The question is at which strain along [1-100] under uniaxial stress the mean nearest-neighbour distance of ZnHgSe2 (P3m1) reaches 2.5054 Å, within 0.0002 Å. Calculations with Stillinger-Weber in LAMMPS are used to answer it. Calculations are available only at -2.4, -1.2, 0, +1.2 and +2.4 %.

At −2.4 %, the first calculation gives 2.4968 Å. The value so far is too low. It is known that stretching a crystal usually moves its atoms apart. The next run therefore uses 0 %, which gives 2.5049 Å. The right direction is now known, but more is needed. The next run at +1.2 % gives 2.5055 Å. This meets the target of 2.5054 Å within the tolerance. Three runs were needed in total.